Using VASP with PBEsol, runs at several values of the strain along [001] under uniaxial stress are made until the volume per atom of AlGa2P3 (Cc) is within 0.010 Å³ of 20.375 Å³. Runs are available only at the following settings: 0, +0.75, +1.5 and +2.25 %.

A first run at +2.25 % yields 20.455 Å³. The value so far is too high. Since stretching a crystal usually gives it more volume, the next setting to try is +0.75 %, and it gives 20.296 Å³. A linear estimate based on the last two runs suggests +1.50 %. Since +1.5 % is the nearest setting available, that is where the next run goes. It gives 20.375 Å³. That is within the tolerance of the target, so the search ends after three runs in total.